# Which of the crystals that contain copper reaches a target density

Candidates from a set of 8 crystals that contain copper are calculated one at a time with SevenNet-0 in SevenNet 0.13.0, until one shows a density of 5.939 g/cm³ within 0.200 g/cm³. Each candidate's mean atomic mass, known in advance, appears in the table below.

```
candidate          mean atomic mass (u)
Co3NiCu2 (C2/m)                      60
CuSeCN (P6_3mc)                      42
Cu2NF (P-4m2)                        40
KScCuO3 (Imm2)                       33
CaCu2Ge2 (I4/mmm)                    62
LaCu2Ge2 (I4/mmm)                    82
Ce2Ni5Cu5 (Amm2)                     74
CuSO4 (F-43m)                        27
```

Earlier results for crystals that contain copper show that those with a higher mean atomic mass mostly have a higher density, and this trend guides the choice among the candidates.

1. We start with Cu2NF, whose density comes out at 5.575 g/cm³.
2. Since the result is too low, the next candidate has a higher mean atomic mass. For CuSeCN (42 u), we obtain 3.525 g/cm³.
3. The result for CuSeCN moves away from the target, against the rule of thumb, so mean atomic mass alone does not determine the outcome. We continue the search. To bring the value up, we select CaCu2Ge2, whose mean atomic mass of 62 u is higher, and obtain 5.860 g/cm³.

This crystal therefore matches the target of 5.939 g/cm³, and the search stops after three runs.